**Identifying a crystal with the target band gap among crystals that contain oxygen**

To find a band gap of 7.277 eV within 0.200 eV among 14 crystals that contain oxygen, candidates are calculated one at a time with HSE03 in VASP. The calculations use structures previously relaxed with PBEsol.

The mean atomic mass of each candidate is already known:

```
candidate          mean atomic mass (u)
MgBi2O6 (Pmn2_1)                  59.81
SnO2 (Pa-3)                       50.24
BaSrZr2O6 (Fm-3m)                 50.34
HfGeO4 (P-4m2)                    52.52
WO2 (rutile)                      71.95
LuSc2AlO6 (P-6m2)                 38.79
NbO2 (I4_1/a)                     41.63
TiSnPb2O6 (P4mm)                  67.70
ZrGe2O6 (C222)                    36.94
Hf3WO8 (Pmmm)                     70.61
AlGaCu2O4 (P2/m)                  35.97
CsVMo2O8 (P-3m1)                  41.98
K3NaS2O8 (P-3m1)                  23.74
La2TiZnO6 (R-3)                   48.71
```

Earlier results for crystals that contain oxygen show that those with a higher mean atomic mass mostly have a smaller band gap, which guides the choice.

We start with La2TiZnO6, whose band gap comes out as 4.474 eV.

Since the result is too low, we turn to a lower mean atomic mass and take AlGaCu2O4 (35.97 u). It gives 2.723 eV.

The result for AlGaCu2O4 runs against the rule of thumb and lies further from the target, so more than the mean atomic mass matters. We continue. Being too low, the result calls for a lower mean atomic mass. K3NaS2O8, with 23.74 u, gives 7.145 eV.

This is the crystal sought, and the search ends.